To find the pressure that gives MgSiO3 (R-3) a shear modulus of 142.4 GPa (within 0.9 GPa), I ran a series of PET-OMAD-S calculations in UPET. Only the following settings can be run: 0, 3, 6, 9 and 12 GPa.

At 0 GPa the result is 124.7 GPa. The first run used a setting at one end of the range, and its value came out too low. That leaves only the settings on one side, so the next run uses 6 GPa. It gives 134.6 GPa. Drawing a straight line through the last two points puts the target near 10.7 GPa. I used 12 GPa, the closest available setting, and got 142.4 GPa. That falls within the tolerance around the target, which ends the search.